The aim is to find the biaxial strain in the (10-10) plane at which the density of states near the Fermi level of FeCo2 (R3m) reaches 0.999 states/eV per atom, within 0.006 states/eV per atom. Calculations with vdW-DF2 in SIESTA are used to answer this. Before these calculations, all structures were relaxed with PBEsol. Only the settings -3, -1.5, 0, +1.5 and +3 % were available for the runs.

The search begins at 0 %, with a result of 0.981 states/eV per atom. To learn which way the value moves, a second run is made at +1.5 %, since the result so far is too low. This run gives 1.011 states/eV per atom. Both neighbouring settings, 0 % and +1.5 %, miss the tolerance, although the target of 0.999 states/eV per atom lies between their results. The search therefore reports +1.5 % as the closest, with 1.011 states/eV per atom. Interpolating linearly between the two results gives an estimate of about +0.9 %.